Candidates with a given volume per atom from crystals that contain phosphorus

Among 10 crystals that contain phosphorus, one with a volume per atom within 0.4 Å³ of 15.8 Å³ is sought. Calculations with PBE in the unnamed plane-wave code are run for one candidate at a time.

The mean atomic mass is already known for every candidate and is listed below.

```
candidate    structure  mean atomic mass (u)
SnP          rock salt                 74.84
B2PN             P-4m2                 16.65
TiVP4O14            P1                 22.33
AlGaPN             R3m                 35.42
TaBiP4O10           Pc                 42.11
Ga4In4AsP7          Pm                 64.37
Ga3Ni3P4Cl4       Imm2                 46.50
GaIn2Sb2P         P3m1                 95.64
Mg4Cu4AsP3       P-43m                 43.27
Al2In4P3N3          Cm                 54.02
```

Earlier results for crystals that contain phosphorus show that those with a higher mean atomic mass mostly have a larger volume per atom. This guides the choice of candidates.

For Mg4Cu4AsP3, the first candidate, the result is 17.0 Å³. Too high. The search turns to AlGaPN, whose mean atomic mass of 35.42 u is lower, and finds 15.7 Å³. That makes it the crystal sought, and the search stops after two runs.